Aim: to find which of 12 crystals of space group Cc has a longitudinal speed of sound of 3.347 km/s, within 0.100 km/s. The longitudinal speed of sound is calculated with PET-MAD-S 1.6 in UPET 0.3.1, one candidate at a time.

The candidates with their known mean atomic mass are as follows.

```
candidate       mean atomic mass (u)
AlGaS3                          38.6
HfSi3Ge2N8                      37.1
Ga2TeSeS                        75.6
Cu2HgSiTe3Se                   102.2
MgCd2TeS2                       73.5
PdPtSi2                         89.4
ZnHg2Te3                       141.6
LiPSe2                          49.0
TiWO5                           44.5
NaHgAsS3                        65.8
AlGa2Cd3Bi3Te3                 126.1
GaCuTeS                         73.2
```

For crystals of space group Cc, previous results show that the longitudinal speed of sound is mostly lower where the mean atomic mass is higher. The next candidate is chosen with this in mind. GaCuTeS is calculated first, giving a longitudinal speed of sound of 4.381 km/s. Above target. Next: PdPtSi2, higher mean atomic mass (89.4 u). Result: 5.078 km/s. PdPtSi2 does not follow the working rule: its result lies further from the target. The mean atomic mass cannot be the whole story, so the search proceeds. Since the value lies above the target, AlGa2Cd3Bi3Te3 is chosen for its higher mean atomic mass of 126.1 u. Its result is 3.229 km/s. The result falls short of the target. The next candidate therefore has a lower mean atomic mass: Cu2HgSiTe3Se (102.2 u), which gives 3.312 km/s. This crystal meets the target of 3.347 km/s, which concludes the search after four runs.